At which biaxial strain in the (001) plane would the density of ZnTe (zinc blende) come to 5.70 g/cm³, within 0.01 g/cm³? We answered this with PBEsol runs in Quantum ESPRESSO 7.5. Runs were possible only at 0, +1, +2 and +3 %.

We started at 0 %, which gave 5.75 g/cm³. The value was too high. Since stretching a crystal usually lowers its density, the next run used +1 %, which gave 5.70 g/cm³. It was within the tolerance, so the search stopped there.